In this example we search among 15 crystals that contain niobium. The goal is a formation energy of -0.66 eV/atom, within 0.03 eV/atom. We run r2SCAN+D3(BJ) calculations in VASP, one candidate after another. Here is a table of the volume per atom for all candidates. The values come from earlier calculations.

```
candidate           volume per atom (Å³)
HfNb2Te6 (P-31m)                   27.75
Nb2TeSe2S (P3m1)                   22.61
Nb3ReS8 (P-6m2)                    19.01
NbReMo2S8 (Pmm2)                   17.90
NbBiTe4 (P2_1/m)                   30.04
TaNbSe2S2 (P3m1)                   20.86
NbMo3S8 (Pmm2)                     18.15
NbRe3Se3S5 (P3m1)                  19.30
ZrHfNb2Se8 (P2/m)                  23.39
NbWTeSe3 (P3m1)                    22.40
Nb2W2Te2SeS5 (Pm)                  21.09
NbPt2Te3Se3 (P3m1)                 24.00
TaNbTe2S2 (P3m1)                   23.29
Nb2WS6 (P-6m2)                     19.29
NbSnSe2S2 (P3m1)                   22.27
```

We can use earlier results for crystals that contain niobium. In these, a larger volume per atom usually comes with a higher formation energy. So the volume per atom helps us choose. Let us begin with TaNbSe2S2. Its formation energy is -1.10 eV/atom. This falls short of the target. Next we look for a larger volume per atom. We take HfNb2Te6, whose volume per atom is 27.75 Å³. It yields -0.64 eV/atom. This crystal fits. The search is over.